The target is a band gap of 2.823 eV for Zn2SiGeN4 (P2_1), with a tolerance of 0.007 eV. The setting varied is shear strain between [001] and [010], and each point is calculated with PBE in CP2K. The calculations start from structures that had already been relaxed with r2SCAN. Only 0, +2.25, +4.5 and +6.75 % can be used as settings for the runs.

The search begins at +4.5 %, with a result of 2.768 eV. The result falls short of the target. A run at +6.75 % shows which way to move, giving 2.692 eV. A linear estimate from the last two points gives about +2.9 %. The closest setting available, +2.25 %, gives 2.822 eV. This is within the tolerance, so the search ends after three runs.